# Matching a set shear modulus within crystals that contain magnesium

Among 15 crystals that contain magnesium, one with a shear modulus within 3 GPa of 57 GPa is sought. Calculations with SevenNet-0 in SevenNet are run for one candidate at a time.

Each candidate's mean nearest-neighbour distance comes from earlier calculations and is shown in the following table.

| candidate | mean nearest-neighbour distance (Å) |
|---|---|
| MgCuO2 (Pm) | 1.9581 |
| MgCd4HgSeS5 (Cm) | 2.5508 |
| Mg5CuO6 (Cm) | 2.0294 |
| SrMgO4 (P2_1/c) | 1.7579 |
| MgCd5Se3S3 (P3m1) | 2.5864 |
| Mg2HfGeO6 (R3) | 1.9821 |
| MgAlGaSe4 (I-4) | 2.4585 |
| Mg2SiGeO6 (Cm) | 1.7634 |
| MgZnCd2Se4 (R3m) | 2.5806 |
| MgPdO2 (Pmna) | 2.0296 |
| MgHf2ZnO6 (R3) | 2.0461 |
| BaCaLiMgZn2 (Pm) | 3.0184 |
| MgTiO3 (R-3c) | 1.9782 |
| MgWO4 (Cmcm) | 1.8542 |
| MgZnAl4O8 (F-43m) | 1.9388 |

Among crystals that contain magnesium, a larger mean nearest-neighbour distance has mostly gone with a lower shear modulus in earlier results, and the search uses this as a guide. First in line is MgCd4HgSeS5, with a shear modulus of 14 GPa. That is too low, so a crystal with a smaller mean nearest-neighbour distance comes next: MgTiO3, with 1.9782 Å. It gives 88 GPa. With the result too high, MgAlGaSe4 follows, having a larger mean nearest-neighbour distance of 2.4585 Å. It gives 18 GPa. A linear estimate from the last two results gives a mean nearest-neighbour distance of about 2.1909 Å. With 2.0461 Å, MgHf2ZnO6 is the closest of the remaining crystals, and it yields 55 GPa. The search ends here, since this crystal meets the target of 57 GPa.